We search among 13 crystals of four elements for one with a bulk modulus of 159.09 GPa within 5.00 GPa, computing one candidate at a time with PBEsol in VASP 6.6.1.

Before the search starts, we list the mean nearest-neighbour distance of each candidate from earlier calculations.

| candidate | structure | mean nearest-neighbour distance (Å) |
|---|---|---|
| AlIn2Sb2P | I-4m2 | 2.63 |
| FePdAs2Se2 | P2_1 | 2.35 |
| AlGaCu2O4 | Pnnm | 1.87 |
| TiTaCN | P4/mmm | 2.17 |
| AlGaIn2O6 | R-3 | 1.96 |
| AlIn2As2P | Cm | 2.46 |
| YAlGaN3 | P2_1 | 1.96 |
| Ba2CdWO6 | Fm-3m | 2.16 |
| SnPb4Se3S2 | R-3m | 2.97 |
| Ga3InAsP3 | P3m1 | 2.39 |
| Zn5CdTe5S | P3m1 | 2.57 |
| Mg3Zn2CdS6 | C2 | 2.40 |
| NiPtSiGe | Pmc2_1 | 2.34 |

Among crystals of four elements, a larger mean nearest-neighbour distance has mostly gone together with a lower bulk modulus in earlier results, and the search makes use of this. For Ga3InAsP3, the first candidate, we obtain a bulk modulus of 74.67 GPa. The result lies below the target. We move to a smaller mean nearest-neighbour distance and choose AlGaIn2O6 (1.96 Å), which yields 158.32 GPa. The result lies within the tolerance. We take this crystal as the answer and end the search.